**Screening crystals of two elements for a given density**

Among 12 crystals of two elements, I looked for one with a density of 4.0 g/cm³ (within 0.3 g/cm³), calculating candidates one by one with PBEsol in Quantum ESPRESSO. The candidates and their known mean atomic masses are as follows.

```
candidate    structure  mean atomic mass (u)
CsK3            P4/mmm                    63
HfNi              Cmcm                   119
Rh5Ru             C2/m                   103
HgS             P3_121                   116
PbH2            rutile                    70
SiGe              Pmna                    50
Ba4As3           I-43d                   111
InP           P4_2/mnm                    73
TlCl         rock salt                   120
HfC             P6_3mc                    95
Ca3Hg2          P4/mbm                   104
MgCu2      cubic Laves                    50
```

For crystals of two elements, previous results indicate that the mean atomic mass and the density tend to rise together: where the mean atomic mass is higher, the density is mostly higher as well. This informs the order of candidates.

The first candidate is TlCl, with a calculated density of 6.3 g/cm³.

The value is too high. Moving to a lower mean atomic mass, the next candidate was Rh5Ru, with 103 u, and it gave 12.6 g/cm³.

The rule of thumb failed for Rh5Ru, whose result lies further from the target. Clearly the mean atomic mass is not the only influence. Since the result is above the target, I chose a crystal with a lower mean atomic mass, namely SiGe (50 u), which gave 3.9 g/cm³.

This is the crystal in question, and the search ends after three runs.